Worked exercise: using r2SCAN+D3(BJ) in GPAW, determine the strain along a shortest lattice vector under uniaxial stress for which the minimum direct gap of CdSnSe2 (single layer) equals 2.03 eV to within 0.01 eV. Runs are available at 0, +0.75, +1.5 and +3 % only, so the answer must be sought among these settings.

A first calculation at 0 % yields 2.11 eV. The opening run, at an extreme setting, gave too high a value. That leaves settings on a single side. Next is +1.5 %, with a result of 1.97 eV. The straight line through the last pair of points crosses the target at about +0.86 %, so the next run is at +0.75 %, the nearest setting. It yields 2.04 eV. This lies within the tolerance, so we are finished after three runs.

Collecting the runs together in the order in which they were made gives the following table.

| strain (%) | minimum direct gap (eV) |
|---|---|
| 0 | 2.11 |
| 1.5 | 1.97 |
| 0.75 | 2.04 |